### Finding the strain along [0001] under uniaxial stress that gives LaLuAl2O6 (R32) a desired volume per atom

Calculations with PBEsol in VASP are used to determine the strain along [0001] under uniaxial stress at which LaLuAl2O6 (R32) reaches a volume per atom of 10.518 Å³, allowing a deviation of 0.010 Å³. Calculations are available only at -1, 0, +1 and +2 %, so the answer can be given only in terms of these settings.

A first calculation at 0 % gives a value of 10.385 Å³. It is established that stretching a crystal usually gives it more volume. As the value found up to this point is too low, the search continued at +1 %, where the calculation gave 10.451 Å³. Drawing a straight line through the two most recent runs places the target at roughly +2.0 %, so the next run is made at the nearest available setting, +2 %, and gives 10.518 Å³. The result is thus within the tolerance, which concludes the search after three runs.